In this section I try to find which of 11 crystals of space group C2/m has a volume per atom of 14.96 Å³ to within 0.80 Å³, calculating the volume per atom of one candidate after another with PBE in the unnamed code. For each candidate, the mean atomic mass is already known, as shown in the table below.

| candidate | mean atomic mass (u) |
|---|---|
| MgAuC2N2 | 45.6 |
| MgScC2N2 | 20.2 |
| Fe3CoGe4 | 64.6 |
| La4H | 111.3 |
| Rb | 85.5 |
| Nb | 92.9 |
| VAl4N5 | 22.9 |
| Ga5As3N2 | 60.1 |
| B2As | 32.2 |
| Hf2C5 | 59.6 |
| Cd | 112.4 |

The choice of candidates was guided by earlier results for crystals of space group C2/m, which show that those with a higher mean atomic mass mostly have a larger volume per atom as well.

The first calculation was done for MgScC2N2, and the result is 11.68 Å³. The result is too low, which points to a higher mean atomic mass. The next candidate is therefore VAl4N5, with a mean atomic mass of 22.9 u, and it gives 8.55 Å³. Contrary to the rule of thumb, the result for VAl4N5 went away from the target, showing that the mean atomic mass is not all that counts, and so the search carries on. Because the last result is too low, MgAuC2N2 was taken next, as its mean atomic mass of 45.6 u is higher, and the calculation gives 14.81 Å³. That is within the tolerance, which identifies this crystal as the one being searched for.